The following runs, performed with SevenNet-0 in SevenNet, seek the strain along a shortest lattice vector under uniaxial stress that brings the film height of GeSb2Te3Se (single layer) to 11.08 Å, with a tolerance of 0.01 Å. Calculations are available only at the following settings: -1, 0, +1 and +2 %.

The search begins at 0 %, where the result is 11.04 Å. Being too low, this value calls for a second run, since the direction cannot be inferred from one point. At +2 % the result is 10.95 Å. Linear estimation from the two latest results suggests a setting of about -0.9 %. The nearest one available, -1 %, returns 11.09 Å. The run at -1 %, giving 11.09 Å, satisfies the target of 11.08 Å. In all, three runs were made.